To find which of 11 silicon-doped crystals has a maximum gap near the Fermi level of 0.78 eV within 0.07 eV, we run PBE calculations in the unnamed plane-wave code, one candidate at a time. For reference, the following table lists the distance to the site's neighbours of each candidate, taken from earlier calculations.

| candidate | crystal structure | defect | mean distance to neighbours (Å) |
|---|---|---|---|
| ScAlIn2N4 | P-42m | Si-doped, cell of 32 atoms | 1.80 |
| GaInP2 | Pmn2_1 | Si-doped, −2.25% biaxial strain in the (001) plane, cell of 32 atoms | 2.30 |
| AlGa5N6 | Cm | Si-doped, cell of 48 atoms | 1.79 |
| Al3GaIn2N6 | P3m1 | Si-doped, cell of 36 atoms | 2.42 |
| In2O3 | R-3c | Si-doped, cell of 30 atoms | 1.88 |
| MgAl2O4 | Imma | Si-doped, cell of 28 atoms | 1.86 |
| Ga6AsP5 | Cm | Si-doped, cell of 36 atoms | 2.39 |
| GaAs | zinc blende | Si-doped, cell of 32 atoms | 2.41 |
| Sc4AlInN6 | C2 | Si-doped, cell of 48 atoms | 2.51 |
| GaB5As6 | Cm | Si-doped, cell of 36 atoms | 2.05 |
| GaAlAs2 | Pmn2_1 | Si-doped, cell of 32 atoms | 2.43 |

Earlier results for silicon-doped crystals show that those with a larger distance to the site's neighbours mostly have a smaller maximum gap near the Fermi level, which helps guide the choice here. Starting with Si-doped AlGa5N6, the calculation gives 2.07 eV. Too high, so a larger distance to the site's neighbours is called for. The next choice is Si-doped GaB5As6, at 2.05 Å, and it yields 0.29 eV. Since the result is below the target, the next candidate should have a smaller distance to the site's neighbours. We pick Si-doped In2O3 (1.88 Å), which gives 0.81 eV. This is the crystal we were looking for, so the search stops here.